**Target minimum direct gap: a search through crystals of space group I4/mmm that contain oxygen**

Calculations with PBEsol in VASP were run on 9 crystals of space group I4/mmm that contain oxygen, one at a time, to find one whose minimum direct gap reached 1.1 eV within 0.1 eV. Earlier calculations had given the volume per atom for every candidate. These values are listed below.

| candidate | volume per atom (Å³) |
|---|---|
| KLiO | 19.5 |
| Sr2ZrO4 | 15.3 |
| Sr2HfO4 | 15.0 |
| Sr4Ti3O10 | 12.5 |
| Sr4As2O | 26.9 |
| Hf2N2O | 17.0 |
| Hf2Pb3O7 | 14.6 |
| Sr2TiO4 | 13.4 |
| Ba4Bi2O | 36.7 |

The next candidate was chosen using earlier results for crystals of space group I4/mmm that contain oxygen, in which a larger volume per atom mostly came with a smaller minimum direct gap.

The search began with Hf2N2O. Result: 2.2 eV.

The last result was above the target. Next was KLiO, chosen for its larger volume per atom of 19.5 Å³, and it gave 1.6 eV.

Above target, so the search went to Sr4As2O, whose volume per atom of 26.9 Å³ is larger. Result: 1.1 eV.

The value fell within the tolerance, so the search ended with this crystal.